Which of 8 crystals of space group Cmc2_1 that contain sulfur has a density of 2.814 g/cm³, within 0.050 g/cm³? The density is calculated with r2SCAN in GPAW, one candidate at a time.

The mean atomic mass of each candidate is already known:

| candidate | mean atomic mass (u) |
|---|---|
| Cs2S3 | 72.4 |
| Ag2GeS3 | 64.1 |
| Na2S3 | 28.4 |
| Na6ZnSe2S2 | 38.7 |
| Na2Se2S | 47.2 |
| Na2GeS3 | 35.8 |
| Li2GeS3 | 30.4 |
| Li2S3 | 22.0 |

Earlier results for crystals of space group Cmc2_1 that contain sulfur show that those with a higher mean atomic mass mostly have a higher density. This guides the choice of candidates.

1. Starting with Na2Se2S, the density comes out at 3.274 g/cm³.
2. The value exceeds the target, so the next candidate has a lower mean atomic mass. Na6ZnSe2S2, at 38.7 u, gives 2.822 g/cm³.

It meets the target 2.814 g/cm³, and the search ends with this crystal.